Choice of biaxial strain in the (010) plane for a set volume per atom of ZrHf2Ti2N5 (Cm)

This entry seeks the biaxial strain in the (010) plane at which ZrHf2Ti2N5 (Cm) has a volume per atom of 11.05 Å³. A deviation of 0.04 Å³ is accepted. The runs use PBE in VASP 6.6.1. Each run must use one of the settings -2.4, -1.2, 0, +1.2 and +2.4 %.

The search starts at -2.4 %. The value there is 10.64 Å³.

It is known that stretching a crystal usually gives it more volume. The value reached so far is too low. The next run therefore uses -1.2 %. Its result is 10.84 Å³.

The last two runs define a straight line. It meets the target at about +0.1 %. At 0 %, the nearest setting, the value is 11.04 Å³.

This is close enough to the target. No further runs are needed.